## Which biaxial strain in the (001) plane gives AlP (zinc blende) the isotopically pure lattice thermal conductivity at 300 K we want

What biaxial strain in the (001) plane puts the isotopically pure lattice thermal conductivity at 300 K of AlP (zinc blende) at 82.71 W/(m K)? Within 0.08 W/(m K) is good enough. We try settings one by one with PBEsol in VASP 6.6.1. The choices are -1, -0.5, 0, +0.5 and +1 %. Those are the only settings we can run.

First run: +0.5 %. Result: 83.44 W/(m K). That's too high. One run doesn't tell us which way to go. So we try 0 % next. It gives 84.00 W/(m K).

A linear estimate from the last two runs says about +1.15 %. Closest available is +1 %. It gives 82.69 W/(m K). That is within the tolerance. We stop here.